### Finding the pressure that gives In2Ge2O7 (Fd-3m) the wanted mean nearest-neighbour distance

The aim is to locate the pressure for which In2Ge2O7 (Fd-3m) has a mean nearest-neighbour distance of 1.949 Å, accurate to 0.001 Å, and MACE 0.3.16 calculations at the MACE-MPA-0+D3(BJ) level serve this purpose. In practice this question can only be addressed at 0, 2, 4 and 6 GPa, since these are the only settings at which runs are possible.

The search begins at 0 GPa, where the result is 1.962 Å.

The result so far was too high, and since pressure usually brings the atoms closer together, the next run used 2 GPa, which gave 1.956 Å.

A linear estimate based on the two latest runs gives roughly 4.3 GPa, and the calculation at the closest available setting, 4 GPa, returns 1.950 Å.

This lies within the tolerance, and the search ended there.

Each of the calculations discussed above is listed in the table that follows, in the order in which it was run.

```
pressure (GPa)  mean nearest-neighbour distance (Å)
0                                             1.962
2                                             1.956
4                                             1.950
```